For 10 films with (100) faces, the aim was to find one with an ionisation energy of 6.5 eV, within 0.1 eV. The ionisation energy was obtained one candidate at a time, with PBEsol in GPAW 26.7.0. The band gap of each candidate is known from earlier calculations and is listed below.

| candidate | crystal structure | film | band gap (eV) |
|---|---|---|---|
| AlIn2P3(100) | Imm2 | 8.1 Å | 1.33 |
| Mg2Zn3Te5(100) | Imm2 | 4.4 Å | 2.57 |
| ZnCd2SeS2(100) | Imm2 | 8.1 Å | 1.72 |
| Al4N3F3(100) | C2 | 16.2 Å | 1.68 |
| Sr2HfTiO6(100) | I4/m | 8.4 Å | 3.00 |
| YSc2InN4(100) | I4/mmm | 7.0 Å | 0.97 |
| ZnCl2(100) | Pna2_1 | 6.4 Å | 4.38 |
| Al2In3As5(100) | Imm2 | 8.4 Å | 1.12 |
| NaBiS2(100) | Fdd2 | 9.9 Å | 0.91 |
| Ca2Sb(100) | I4/mmm | 4.7 Å | 0.40 |

For films with (100) faces, a larger band gap has been found in earlier results to go mostly with a higher ionisation energy. The choice was guided by this. First, Al2In3As5(100) was calculated, with a result of 5.1 eV. Too low a result was obtained, and the next candidate, Mg2Zn3Te5(100), was picked for its larger band gap of 2.57 eV. Its result is 5.6 eV. To bring the result up, Sr2HfTiO6(100) was taken next, as its band gap of 3.00 eV is larger. It gave 6.2 eV. Too low, so the search moved to a larger band gap, choosing ZnCl2(100) at 4.38 eV. It gave 7.4 eV. No crystal meeting the criteria was identified in four runs. A band gap in the range 3.00 eV to 4.38 eV is indicated by the results and by the rule used for the search, but no candidate that has not yet been tried lies in that range. The best result, 6.2 eV, was obtained for Sr2HfTiO6(100).